At what pressure does the lattice parameter b of SiO2 (C222_1) reach 8.66 Å, within 0.02 Å? We answer this with HSE06 calculations in the unnamed code. Keep the available settings in mind. They are 0, 1.5, 3 and 4.5 GPa, and nothing in between.

The first try is at 4.5 GPa, and it gives 8.61 Å.

With the value too low, we look to what we know: pressure usually shortens the lattice parameters. This points to 3 GPa, which gives 8.69 Å.

So no setting hits the target. The target, 8.66 Å, falls between the results for 3 GPa and 4.5 GPa, two neighbouring settings, but both miss by more than the tolerance. The best we have is 3 GPa, which gives 8.69 Å. A straight line between the two results would reach the target near 3.6 GPa.